**Identification of a crystal of prescribed effective electron mass among crystals of space group Cm**

Among 9 crystals of space group Cm, a crystal with an effective electron mass of 0.472 mₑ (tolerance 0.020 mₑ) is sought. Candidates are calculated one after the other with LDA using SIESTA. The crystal structures were relaxed beforehand with PBE.

The table below lists the candidates together with their band gap, as obtained in earlier calculations.

```json
[
  {"candidate": "YScAl4N6", "band gap (eV)": 1.24},
  {"candidate": "SiGeN2O", "band gap (eV)": 3.38},
  {"candidate": "AlGaIn2O6", "band gap (eV)": 1.16},
  {"candidate": "Y3AlO6", "band gap (eV)": 3.37},
  {"candidate": "Mg2Cd3HgTe6", "band gap (eV)": 0.70},
  {"candidate": "Mg2ScGa3O8", "band gap (eV)": 2.39},
  {"candidate": "HfZnO3", "band gap (eV)": 2.84},
  {"candidate": "Bi2Sb2Te5Se", "band gap (eV)": 0.40},
  {"candidate": "MgHfO3", "band gap (eV)": 3.49}
]
```

For crystals of space group Cm, a larger effective electron mass has mostly been found together with a larger band gap in earlier results, and candidates are chosen on this basis.

Starting with YScAl4N6, the result is 0.397 mₑ.

Too low a value calls for a larger band gap, and Mg2ScGa3O8, with 2.39 eV, is calculated next, yielding 0.293 mₑ.

The result for Mg2ScGa3O8 moved away from the target, contrary to the rule of thumb, so the band gap is evidently not the only factor. The search is continued. Since the result is too low, a larger band gap is required. The candidate Y3AlO6 (3.37 eV) gives 0.470 mₑ.

The target, 0.472 mₑ, is met by this crystal, which is therefore the one sought.